At which biaxial strain in the (001) plane does the maximum atomic spin moment of CrN (I4/mmm) reach 1.91 μB, within 0.01 μB? We answer this with PBEsol calculations in GPAW 26.7.0. We can run calculations at -4.5, -3, -1.5 and 0 %, and at no other settings.

A first calculation at -1.5 % yields 1.99 μB. The result lies above the target. To learn which way to go, we add a run at -4.5 %, which gives 1.80 μB.

From a linear estimate based on the last two runs, the target lies at about -2.8 %. Running at -3 %, the nearest available setting, yields 1.91 μB. The result falls within the tolerance, which completes the search in three runs.